### Finding the pressure that gives HfPbSO2 (P4/mmm) a chosen mean nearest-neighbour distance

This section looks for the pressure at which HfPbSO2 (P4/mmm) has a mean nearest-neighbour distance of 2.306 Å. A deviation of 0.003 Å is allowed. The calculations use PBE in VASP. The set of possible settings is 0, 3, 6, 9 and 12 GPa, and no others can be run.

The first run, at 12 GPa, gives 2.280 Å. So far the result is too low. Since pressure usually brings the atoms closer together, the next setting should be 6 GPa. The run with 6 GPa gives 2.307 Å. The result matches 2.306 Å within the tolerance. So the search stops after two runs. Interpolation between the runs suggests that 2.306 Å is reached exactly at about 6.22 GPa.